For YSc2InN4 (P2/m), the shear strain between [100] and [010] giving a minimum direct gap of 0.649 eV within 0.004 eV is searched for, using PBEsol as implemented in VASP. The settings considered here are restricted to 0, +1.5, +3 and +4.5 %.

The first run, at 0 %, yields 0.693 eV. The first calculation used the setting at one end of the range and gave a value above the target. The search was accordingly restricted to the remaining side, where +3 % yielded 0.649 eV. This lies within the tolerance, and the search was concluded after two runs.